The question is which biaxial strain in the (010) plane brings the mean nearest-neighbour distance of Si3Ge3N8 (C2) to 1.7851 Å within 0.0009 Å. It is answered by runs with PBE in VASP. Results can be obtained at -1.2, 0, +1.2 and +2.4 % only.

The search begins at 0 %, which gives 1.7728 Å. So far the value is too low. It is known that stretching a crystal usually moves its atoms apart. This points to +1.2 % as the next setting. The result is 1.7790 Å. By a straight line through the last two results, the target lies at about +2.4 %. The nearest setting available is +2.4 %. There the result is 1.7853 Å. This lies within the tolerance. The search ends after three runs.

Below is every run from this search, earliest first.

```
strain (%)  mean nearest-neighbour distance (Å)
0                                        1.7728
1.2                                      1.7790
2.4                                      1.7853
```